A series of TM calculations in VASP was undertaken to establish the pressure at which the density of Cs2AgBiBr6 (Fm-3m) lies within 0.1 g/cm³ of 5.3 g/cm³. The available settings are limited to 0, 2, 4 and 6 GPa, and calculations at intermediate values are not possible.

The initial run was made at 0 GPa and produced 5.0 g/cm³. It is established that pressure raises the density. Given that the value so far is too low, the next setting to examine is 2 GPa, and its result is 5.3 g/cm³. The search is therefore complete, having required two runs in total.